Let's find, for Si3Ge3N8 (Pm), the biaxial strain in the (001) plane at which the density is 4.39 g/cm³, allowing 0.01 g/cm³ either way. The calculations are done with PBE in VASP 6.6.1. Our options for the calculation are -3, -2, -1 and 0 %. Any answer has to be one of these.

Our first run is at 0 %, and it returns 4.23 g/cm³. We are too low at this point. The physics helps here: stretching a crystal usually lowers its density. So we move to -1 %, and that gives 4.28 g/cm³. Drawing a straight line through these two points, the target falls at roughly -3.2 %. We go to -3 %, the closest setting we can use, and get 4.40 g/cm³. That is within the tolerance, so we stop.

Here are all the runs from above, listed in the order they were done.

| strain (%) | density (g/cm³) |
|---|---|
| 0 | 4.23 |
| -1 | 4.28 |
| -3 | 4.40 |